### Search for the biaxial strain in the (0001) plane at which KCu4As2 (R-3m) reaches a set volume per atom

I want to find the biaxial strain in the (0001) plane at which KCu4As2 (R-3m) has a volume per atom of 18.051 Å³, within 0.080 Å³. For this, I run PET-OMAD-S calculations in UPET. The set of settings I can compute is fixed to -1.5, 0, +1.5 and +3 %, and no other setting can be checked.

I begin with a run at 0 % and obtain 17.516 Å³. The last run left the value too low. Given that stretching a crystal usually gives it more volume, the next setting should be +3 %. With it I get 18.288 Å³. A straight line through the last two runs reaches the target at about +2.1 %. The nearest available setting is +1.5 %, which gives 17.890 Å³. No available setting meets the tolerance. The target of 18.051 Å³ lies between the results for +1.5 % and +3 %, which are neighbouring settings, but neither result is close enough. The closer of the two is +1.5 %, at 17.890 Å³. A straight line between the two results reaches 18.051 Å³ at about +2.1 %.